# Pressure as a route to a target Fermi velocity in CuPt (R-3m)

To find the pressure that brings the Fermi velocity of CuPt (R-3m) to 7.52 ×10⁵ m/s within 0.02 ×10⁵ m/s, runs with PBE in SIESTA are made at several settings. Runs could be performed at 0, 5, 10, 15 and 20 GPa and at no other settings.

To begin with, a run at 10 GPa gives 7.79 ×10⁵ m/s.

Too high as it stands, the result leaves the direction open, so the next run is placed at 20 GPa. It gives 8.01 ×10⁵ m/s.

By a linear estimate from the last two runs, the target lies at about -2.3 GPa. At 0 GPa, the nearest setting available, the value is 7.53 ×10⁵ m/s.

Since this is within the tolerance of the target value, the search was complete after three runs.

The runs described above are collected in the table below, in the order in which they were carried out.

| pressure (GPa) | mean Fermi velocity (×10⁵ m/s) |
|---|---|
| 10 | 7.79 |
| 20 | 8.01 |
| 0 | 7.53 |